## Finding a crystal with a set maximum zone-centre phonon frequency without LO shift among crystals that contain germanium

We searched 15 crystals that contain germanium for one with a maximum zone-centre phonon frequency without LO shift of 242.96 cm⁻¹ (within 20.00 cm⁻¹). Candidates were calculated one after another with r2SCAN in GPAW 26.7.0. The table below lists the mean nearest-neighbour distance of each candidate, taken from earlier calculations.

```
candidate              mean nearest-neighbour distance (Å)
Ge5C3 (P-43m)                                        2.086
SiGe (NiAs type)                                     2.614
TaGe (NiAs type)                                     2.706
LiAlGe (half-Heusler)                                2.592
SiGe (P1)                                            2.395
GeC (rock salt)                                      2.173
CdGeCS (Pmm2)                                        2.122
Si7Ge (Pm)                                           2.359
Si2GeSn (Pmm2)                                       2.456
HfNiGe (half-Heusler)                                2.520
TiGe (NiAs type)                                     2.618
NaGe3 (Cu3Au type)                                   3.001
Si5Ge (Pmma)                                         2.364
Si2GeSn (P-4m2)                                      2.477
WGe2 (I4/mmm)                                        2.671
```

Among crystals that contain germanium, a larger mean nearest-neighbour distance had mostly gone with a lower maximum zone-centre phonon frequency without LO shift in earlier results, and we chose candidates accordingly.

1. For LiAlGe, the first candidate, the result was 342.72 cm⁻¹.
2. This was too high, so a crystal with a larger mean nearest-neighbour distance came next: TaGe, whose mean nearest-neighbour distance is 2.706 Å. It gave 286.30 cm⁻¹.
3. Too high. The next candidate, NaGe3, had a larger mean nearest-neighbour distance of 3.001 Å and came out at 229.19 cm⁻¹.

So this was the crystal in question, found after three runs.